**Which strain along [001] under uniaxial stress gives Cs2RbI3 (I4/mmm) the density we want?**

I want the density of Cs2RbI3 (I4/mmm) to come to 3.68 g/cm³, within 0.01 g/cm³, and I search for the strain along [001] under uniaxial stress that achieves this with PBEsol calculations in VASP. Runs are available at -1.5, 0, +1.5 and +3 % and at no other setting.

The first calculation is at 0 %. It gives 3.78 g/cm³.

With the value too high, I look at what we know: stretching a crystal usually lowers its density. This points me to +1.5 %, and that run gives 3.73 g/cm³.

By a straight line through the two most recent points, the target lies at about +3.0 %. At +3 %, the closest setting I can use, I get 3.69 g/cm³.

That is within the tolerance, which ends the search.